For SiSe2 (C2), the biaxial strain in the (001) plane giving a density of 3.473 g/cm³ within 0.010 g/cm³ is located with PBEsol calculations in VASP 6.6.1. The accessible settings are limited to -2, -1, 0, +1 and +2 %.

Starting at +2 %, the result is 3.257 g/cm³. The value so far is too low. Since stretching a crystal usually lowers its density, the next setting is +1 %, which gives 3.307 g/cm³.

From a straight line through the last two results, the target lies at about −2.3 %. We run at −2 %, the nearest setting available, and obtain 3.470 g/cm³. The target of 3.473 g/cm³ is thus met within tolerance, after three runs.

Below, each run is listed in the order in which it was carried out.

| strain (%) | density (g/cm³) |
|---|---|
| 2 | 3.257 |
| 1 | 3.307 |
| −2 | 3.470 |